Going through crystals that contain tellurium to match a minimum direct gap

We're looking through 16 crystals that contain tellurium for a minimum direct gap of 4.2 eV, with a tolerance of 0.1 eV. The minimum direct gap of each candidate is calculated with GLLB-SC in GPAW as we go. These calculations start from structures relaxed earlier with another method, namely PBEsol. What we have to start with is the mean atomic mass of each one:

| candidate | mean atomic mass (u) |
|---|---|
| Mg3Te2Se (I-4m2) | 67.85 |
| Zn4Te2SeS (Cm) | 78.47 |
| KNaTe (Pnma) | 63.23 |
| Mg3Te2S (I-4m2) | 60.03 |
| ZnTe (P6_422) | 96.49 |
| Ge2Bi2Te4Se (Cm) | 128.07 |
| Li2Zn3Te4 (P-43m) | 80.05 |
| Mg3Te2S (P3m1) | 60.03 |
| BaTeSe (Cc) | 114.63 |
| MgCd3Te2Se2 (P3m1) | 96.83 |
| HfGeTe4 (Cmc2_1) | 126.92 |
| Zn3CdHgTe5 (Cm) | 114.71 |
| Cd5TeSe2S2 (Imm2) | 91.17 |
| Zn2Cd2Te2SeS (P3m1) | 90.23 |
| HgTe (P3_121) | 164.09 |
| Zn5TeSe2S2 (Imm2) | 67.66 |

Going by earlier results for crystals that contain tellurium, those whose mean atomic mass is higher mostly have a minimum direct gap that is smaller. That steers the next pick. Our first calculation is for KNaTe, which comes to 4.6 eV. The value is too high. A crystal with a higher mean atomic mass is taken next, Mg3Te2Se (67.85 u), and gives 4.2 eV. So this is the crystal we were looking for.